The task is to tune the share of Ge replaced by Si for Mg2Ge (antifluorite) until its density is 3.08 g/cm³, give or take 0.06 g/cm³. Each run is a PET-MAD-S 1.6 calculation in UPET. The available settings are 0, 25, 50, 75 and 100 %. No other values can be run.

The search begins at 75 %, where the value is 2.29 g/cm³. That is below the target. A single run cannot tell the direction, so we also try 25 %. It gives 2.85 g/cm³. Draw a straight line through the last two points. It hits the target near 4 %. The next run is at 0 % and gives 3.12 g/cm³. That is close enough to 3.08 g/cm³. We stop here.